**Looking among crystals that contain gold for a given elastic constant C11**

Aim: find which of 12 crystals that contain gold reaches an elastic constant C11 of 97.03 GPa, give or take 5.00 GPa. Method PBE, program VASP, one crystal at a time.

From earlier calculations I already have the volume per atom of each candidate:

| candidate | volume per atom (Å³) |
|---|---|
| CuAu (P4/mmm) | 15.0 |
| AuSb2 (fluorite) | 27.1 |
| AuPd3 (Cu3Au type) | 15.9 |
| CsRbAu2 (Heusler) | 39.6 |
| ScAuGe (half-Heusler) | 20.7 |
| CuAuSn2 (P-3m1) | 21.5 |
| Li2AgAu (Heusler) | 15.5 |
| AlGaAu (half-Heusler) | 19.0 |
| InAgAu3 (P3m1) | 21.0 |
| TiZn2Ni2Au (P4mm) | 13.9 |
| MgAuSn (half-Heusler) | 23.0 |
| NiAu2Pd (P4/mmm) | 15.5 |

Earlier results for crystals that contain gold show that those with a larger volume per atom mostly have a lower elastic constant C11. I use this to choose the next candidate. I begin with AuSb2 and get 81.28 GPa. Too low. I switch to a smaller volume per atom, choosing CuAuSn2 at 21.5 Å³: 100.94 GPa. This crystal meets the target of 97.03 GPa, and the search is over.